The task is to find, among 14 crystals that contain silicon, one with a density of 10.04 g/cm³ within 0.30 g/cm³. The density is calculated with r2SCAN+rVV10 in VASP, candidate by candidate. The candidates and their known mean atomic masses are listed below.

| candidate | mean atomic mass (u) |
|---|---|
| Zr3CoNi2Si3 (P3m1) | 59 |
| HfCo2MoSi2 (Pmn2_1) | 75 |
| MgSiO3 (R-3) | 20 |
| SrAlSiH (P3m1) | 36 |
| Si7GeC8 (P3m1) | 23 |
| Si4Ge2SnC3 (R3m) | 41 |
| WSi2 (P6_222) | 80 |
| Si3Ge3SnC (Cm) | 54 |
| ZrSiO4 (I-4m2) | 31 |
| NbSiSnC (R3m) | 63 |
| SiGe3 (P-3m1) | 61 |
| SiSn2C (R3m) | 69 |
| Si7Sn (P3m1) | 39 |
| NiPdRuSi6 (P3m1) | 48 |

Earlier results for crystals that contain silicon show that those with a higher mean atomic mass mostly have a higher density. This guides the choice. The first candidate is ZrSiO4, with a density of 4.47 g/cm³. The result is below the target, so the next candidate has a higher mean atomic mass. WSi2, at 80 u, gives 10.01 g/cm³. This is the crystal that was looked for, and the search ends.